Calculations with PBE in VASP 6.6.1 are used to search 12 crystals that contain barium for one with a formation energy of −1.036 eV/atom, within 0.100 eV/atom. Only one candidate is calculated at a time.

The table below lists the mean nearest-neighbour distance of the candidates, taken from earlier calculations.

| candidate | mean nearest-neighbour distance (Å) |
|---|---|
| BaCaYTaO6 (F-43m) | 2.22 |
| Ba4SeO3 (Pm-3m) | 2.98 |
| BaZrAl2O6 (P4/mmm) | 2.01 |
| BaPd2P2 (P4/mmm) | 2.64 |
| Ba2ZnHgO4 (P2) | 2.15 |
| BaSrTi2O6 (R3m) | 2.05 |
| BaNb2P2O11 (R-3m) | 1.74 |
| BaZrNbSnO6 (P4mm) | 2.21 |
| BaIn4Ge3 (P4/mmm) | 2.97 |
| BaSrCaMgGe2O8 (P3m1) | 1.94 |
| BaSrZr2Te6 (P-6m2) | 3.10 |
| BaCd2Sb2 (P-3m1) | 3.06 |

The selection is guided by earlier results for crystals that contain barium, in which a larger mean nearest-neighbour distance mostly accompanies a higher formation energy.

Ba4SeO3 is calculated first. The result is −2.159 eV/atom. A value below the target calls for a crystal with a larger mean nearest-neighbour distance. The choice falls on BaSrZr2Te6 (3.10 Å), which yields −1.097 eV/atom. This crystal is therefore the one sought, and the search is ended.